### Target net spin moment per atom for FeCo (Cmmm): a search over thickness of a film with (010) faces

Using VASP with PBE, the search determines the thickness of a film with (010) faces at which the net spin moment per atom of FeCo (Cmmm) equals 2.219 μB, within a tolerance of 0.004 μB. Calculations are limited to a fixed set of settings, namely 4, 8.1, 12.1 and 16.2 Å.

At 4 Å, the starting point, the result is 2.326 μB.

With the starting setting at the edge of what is available and its result above the target, the search can only proceed in one direction. It moves to 8.1 Å, where the calculation returns 2.261 μB.

Since the last change helped but fell short, the setting is pushed further to 12.1 Å. The result there is 2.220 μB.

With this, the target of 2.219 μB is met within the tolerance, and no further runs are needed.

All of these runs are collected in the following table, in the sequence in which they were carried out.

```
thickness (Å)  net moment per atom (μB)
4                                 2.326
8.1                               2.261
12.1                              2.220
```